We seek the pressure for which the lattice parameter a of K2Te (antifluorite) equals 7.921 Å within 0.030 Å. The calculations are done with r2SCAN using GPAW 26.7.0. Calculations could be carried out at 0, 1, 2, 3 and 4 GPa and at no other settings.

We begin at 0 GPa. The result is 8.151 Å.

The result so far is too high. It is known that pressure usually shortens the lattice parameters. The next run therefore uses 1 GPa. It gives 7.991 Å.

The result moved toward the target but fell short. We continue to 2 GPa. This gives 7.866 Å.

The search ends without a match. The target of 7.921 Å lies between the results for 1 GPa and 2 GPa. Neither result is within the tolerance. The best available setting is 2 GPa, which gives 7.866 Å. Linear interpolation places the target near 1.6 GPa.